Searching films with (0001) faces for a chosen work function

Which of 12 films with (0001) faces has a work function of 3.6 eV, within 0.1 eV? The work function is calculated for one candidate at a time with PBEsol in SIESTA 5.4.2. The following table gives the mean nearest-neighbour distance of the candidates, taken from earlier calculations.

| candidate | crystal structure | film | mean nearest-neighbour distance (Å) |
|---|---|---|---|
| Ru(0001) | hcp | 4.3 Å | 2.5208 |
| Ca2La3(0001) | – | 15 Å, Ca at the surface | 3.6581 |
| Mg9Cd6Sn5(0001) | – | 13 Å, Cd at the surface | 3.0930 |
| LiAg2(0001) | P-3m1 | 6.9 Å | 2.6907 |
| Mg7Au3Hg2(0001) | – | 13 Å, Hg at the surface | 2.7225 |
| Te5S2(0001) | – | 14 Å, S at the surface | 2.6280 |
| Zr(0001) | hcp | 10.3 Å | 3.0302 |
| Ti3Ag(0001) | P6_3/mmc | 4.8 Å | 2.7453 |
| CrWSn4(0001) | – | 10 Å, W at the surface | 2.7956 |
| Ag(0001) | – | 7 Å, Ag at the surface | 2.8465 |
| Mg7Ag2Au3(0001) | – | 13 Å, Ag at the surface | 2.6835 |
| AlCoW(0001) | P3_112 | 4.3 Å | 2.4542 |

Earlier results for films with (0001) faces show that those with a larger mean nearest-neighbour distance mostly have a smaller work function. This rule guides the choice of the next candidate.

Starting with Ca2La3(0001), we obtain 1.8 eV. The value is short of the target, so a crystal with a smaller mean nearest-neighbour distance comes next. For Zr(0001), with 3.0302 Å, the result is 3.6 eV. This crystal meets the target of 3.6 eV within the tolerance. The search ends here, after two runs.